Out of 13 crystals with the zinc-blende structure, which has a minimum direct gap of 5.850 eV, within 0.200 eV? I computed candidates one after another with HSE06+D3(BJ) in VASP. Geometries come from an earlier relaxation with PBEsol. Each candidate's mean atomic mass is known in advance:

| candidate | mean atomic mass (u) |
|---|---|
| CdTe | 120 |
| AlP | 29 |
| MgTe | 76 |
| SiC | 20 |
| InP | 73 |
| GaP | 50 |
| ZnTe | 96 |
| SnC | 65 |
| BAs | 43 |
| GaN | 42 |
| BeTe | 68 |
| BeSe | 44 |
| SiSn | 73 |

Among crystals with the zinc-blende structure, those with a higher mean atomic mass have mostly had a smaller minimum direct gap in earlier results. That guides which candidate to try.

Starting with SnC: 1.698 eV. Too low. A lower mean atomic mass should help, so the next candidate is AlP, with a mean atomic mass of 29 u. It gives 4.216 eV. Fell short. Next, SiC, whose mean atomic mass is lower at 20 u, gives 5.754 eV. It matches 5.850 eV, which ends the search after three runs.